Calculations with SevenNet-0 in SevenNet were used to find at which pressure the density of Ge (P6_3/mmc) came to 5.59 g/cm³, within 0.03 g/cm³. The available settings were limited to 0, 1.5, 3 and 6 GPa, and no runs were made at other values.

The search began at 0 GPa, where the calculation gave 5.07 g/cm³. The value so far was too low. Since pressure raises the density, the next run used 1.5 GPa, which gave 5.23 g/cm³. The straight line through the two most recent results crossed the target near 4.9 GPa. At 6 GPa, the nearest available setting, the result was 5.61 g/cm³. With this value inside the tolerance, the search was complete after three runs.

The table below gives every run described above, in the order of execution.

| pressure (GPa) | density (g/cm³) |
|---|---|
| 0 | 5.07 |
| 1.5 | 5.23 |
| 6 | 5.61 |